Which of 10 crystals that contain sulfur has a band gap of 1.333 eV, to within 0.100 eV? To answer this, candidates are calculated one after another with PBE+D3 in CP2K. The crystal structures used in these calculations had previously been relaxed with PBEsol.

Known values of the mean atomic mass are listed for each candidate in the table below.

| candidate | mean atomic mass (u) |
|---|---|
| MgZn4CdS6 (C2) | 49 |
| Zn2SeS (P-4m2) | 60 |
| CdSO4 (Pmn2_1) | 35 |
| ZnS (R3m) | 49 |
| Li2S (Pn-3m) | 15 |
| Zn3Cd2Te2S3 (R3m) | 77 |
| ZnHg2Te2S (Imm2) | 126 |
| SnS2 (Fd-3m) | 61 |
| Li2Ga2Se3S (Cm) | 53 |
| MgZn4S5 (R3m) | 45 |

For crystals that contain sulfur, earlier results indicate that the band gap is mostly smaller where the mean atomic mass is higher. This trend is used to choose the next candidate.

1. Starting with MgZn4CdS6, one obtains a band gap of 2.095 eV.
2. Since the result is too high, the search moves to a higher mean atomic mass. The candidate SnS2, whose mean atomic mass is 61 u, gives 1.133 eV.
3. A straight line through the last two results puts the target at a mean atomic mass of about 59 u. Of the remaining candidates, Zn2SeS comes closest, at 60 u, and gives 1.647 eV.

No untried candidate has a mean atomic mass between 60 u and 61 u, which is the range indicated by the results so far and by the rule guiding the search. The search is therefore closed after three runs. The closest result was 1.133 eV, for SnS2.